How the pressure can be chosen to give HfSn3SeS7 (P3m1) a set mean nearest-neighbour distance

For HfSn3SeS7 (P3m1), we look for the pressure that brings the mean nearest-neighbour distance to 2.5608 Å, allowing a deviation of 0.0020 Å, and we do so by running PBE+D3(BJ) calculations in VASP. We should keep in mind that runs are possible only at 0, 1.5, 3, 4.5 and 6 GPa.

The first run, at 0 GPa, gives 2.5837 Å. So far the result is too high. Physics tells us that pressure usually brings the atoms closer together, and following that hint we move to 3 GPa, where the value comes out at 2.5645 Å. The direction was right and the step too short, so we continue to 4.5 GPa and find 2.5561 Å. The search ends without a setting that hits the target. The results for the neighbouring settings 3 GPa and 4.5 GPa bracket 2.5608 Å, but neither lies within the tolerance. Interpolating linearly between them, the target would be reached at about 3.7 GPa, while the closest actual result is that of 3 GPa, 2.5645 Å.

All of the runs described above appear in the table below, which keeps them in the order in which they were made.

```
pressure (GPa)  mean nearest-neighbour distance (Å)
0                                            2.5837
3                                            2.5645
4.5                                          2.5561
```